The aim is a minimum direct gap of 1.938 eV for Ba3Ti2SnO9 (P4/mmm), within 0.004 eV. The pressure required is searched for with PBEsol in VASP 6.6.1. Prior to these calculations, the structures had been relaxed with PBE. Calculations are available for 0, 4, 8 and 12 GPa only.

A first run at 0 GPa gives 1.878 eV. The first run was made at the extreme setting and gave a value that is too low, so only settings on one side remain. The next run, at 4 GPa, gives 1.910 eV.

The target is estimated at about 7.5 GPa by a straight line through the last two points. A run at 8 GPa, the nearest available setting, gives 1.936 eV. This is within the tolerance, and the search is ended.